This section finds, by rev-vdW-DF2 calculations in VASP, the pressure at which the lattice parameter c of Si3GeC6 (R3m) comes within 0.090 Å of 44.048 Å. Calculations are available only at 0, 2, 4 and 8 GPa.

At 8 GPa, the calculation yields 42.619 Å. It is known that pressure usually shortens the lattice parameters. As the value so far is too low, the search continued with 4 GPa. The result was 43.501 Å. The straight line through the previous two results meets the target at roughly 1.5 GPa, so the next run is at 2 GPa, the closest setting available. It gives 44.074 Å. The run at 2 GPa gives 44.074 Å, which is within tolerance. The search is complete.

The table below gives every run in chronological order.

```
pressure (GPa)   c (Å)
8               42.619
4               43.501
2               44.074
```